### A target mean nearest-neighbour distance among crystals of three elements

The question here is which of 9 crystals of three elements has a mean nearest-neighbour distance of 2.67 Å, within 0.05 Å. We calculate the mean nearest-neighbour distance for one candidate at a time, using PBE+D3(BJ) in SIESTA 5.4.2. Each candidate's mean atomic mass is already available and is shown in the table.

| candidate | mean atomic mass (u) |
|---|---|
| MgZnO2 (P-4m2) | 30.42 |
| Li2SnF6 (P-31m) | 27.40 |
| Ca2ZnF6 (Immm) | 28.84 |
| Hg4Te3S (I-42m) | 152.15 |
| K3BrCl2 (Immm) | 44.68 |
| Ga4TeSe3 (Cm) | 80.43 |
| ZnGa2Se4 (Aem2) | 74.39 |
| In4Se3S (P3m1) | 91.03 |
| RbK5I6 (C2/m) | 86.86 |

In crystals of three elements, as earlier results show, the mean nearest-neighbour distance is mostly larger when the mean atomic mass is higher. This served as our guide in the search. First we calculate Li2SnF6 and obtain 2.01 Å. To bring the value up, we take Ga4TeSe3, which has a higher mean atomic mass (80.43 u). This gives 2.49 Å. A straight-line estimate through the latest two results gives a mean atomic mass of about 100.32 u. Of the candidates not yet calculated, In4Se3S lies nearest, at 91.03 u, and yields 2.65 Å. This is the crystal we were looking for, so the search ends here.